At what thickness of a film with (11-20) faces does the ionisation energy of ZnS (wurtzite) come to 7.029 eV, within a tolerance of 0.003 eV? Calculations with HSE06@PBE in GPAW are used to find out. All structures were first relaxed with PBEsol, and the properties were then calculated on those geometries. Calculations for this entry are available only at 5.7, 7.6, 9.5 and 11.3 Å.

At 5.7 Å, the starting point, the calculation yields 7.037 eV. Too high at the extreme setting, so the next run moves inward. At 9.5 Å the result is 6.970 eV. Since the target falls between the values found at 5.7 Å and at 9.5 Å, 7.6 Å is tried next. It gives 7.030 eV. This result lies within the tolerance, and the search ends.